## Formation energy among crystals that contain lead

In this part we want to find which of 11 crystals that contain lead has a formation energy of -2.00 eV/atom, within 0.08 eV/atom. The formation energy is calculated for one candidate at a time with PBEsol in VASP. From earlier calculations we already know the volume per atom for every candidate. These values are shown here:

| candidate | volume per atom (Å³) |
|---|---|
| SnPb4TeS4 (Cm) | 26.764 |
| CaHfSnPbO6 (F-43m) | 13.445 |
| Pb5As (R32) | 27.989 |
| PbSb2O6 (P-31m) | 14.692 |
| Hg2GePbO6 (R-3) | 12.343 |
| Si5Sn2Pb (P-42m) | 25.529 |
| Na2SnPbI6 (P4/mmm) | 46.769 |
| WPbO4 (Pnna) | 14.026 |
| NaPb2BiO6 (P4mm) | 15.871 |
| GeSnPb2Se2S2 (Pm) | 25.561 |
| CoPbSeO (Cmcm) | 18.216 |

Earlier results for crystals that contain lead show that those with a larger volume per atom mostly have a higher formation energy. We used this to guide which candidate to try.

The first candidate is CaHfSnPbO6, and its formation energy comes out as -2.43 eV/atom.

That falls short of the target. Moving to a larger volume per atom, we tried CoPbSeO at 18.216 Å³, which gives -0.48 eV/atom.

Following a straight line through the last two points, the target should be at a volume per atom of roughly 14.497 Å³. PbSb2O6 (14.692 Å³) is the closest remaining candidate, and it gives -1.52 eV/atom.

This is too high, so next we tried a crystal with a smaller volume per atom: WPbO4, whose volume per atom is 14.026 Å³. It gives -1.95 eV/atom.

That is close enough, so this is the one.